This search determines the biaxial strain in the (010) plane that brings the volume per atom of TiO2 (Pbcn) to 9.755 Å³, within 0.030 Å³. Calculations use Buckingham and are performed in LAMMPS. Runs are available only at the following settings: -2.4, -1.2, 0, +1.2 and +2.4 %.

Starting at −1.2 %, the result is 9.877 Å³. Because stretching a crystal usually gives it more volume, and the value obtained so far is too high, the search moves to −2.4 %. This run gives 9.755 Å³. The search is terminated: the tolerance is satisfied after two runs.